At which pressure does Na3Ag2 (P4/mmm) have a lattice parameter c of 16.954 Å? We accept a deviation of 0.060 Å. The calculations use PBEsol in VASP. You can run the calculation at 0, 1, 2 and 4 GPa, but at no other setting.

The search starts at 4 GPa, with a result of 16.177 Å.

The current value is too low. Because pressure usually shortens the lattice parameters, the next setting is 2 GPa. This run gives 16.624 Å.

That was the right direction, but we are not there yet. Next we run at 1 GPa. It gives 16.948 Å.

This is close enough to 16.954 Å. We stop after three runs.